# Search over pressure for a target volume per atom of HgS (P3_221)

The aim is a volume per atom of 23.7 Å³ for HgS (P3_221), within 0.1 Å³, and the pressure needed for it is determined by calculation (rev-vdW-DF2, VASP). Only the settings 0, 0.5, 1, 1.5 and 2 GPa are available for the runs.

A first run was made at 1 GPa, giving 23.3 Å³. The value obtained so far is too low. Since pressure lowers the volume per atom, the next run is made with 0.5 GPa, which gives 23.7 Å³. The result lies within the tolerance of the target, and no further runs are made. In total, two runs were required.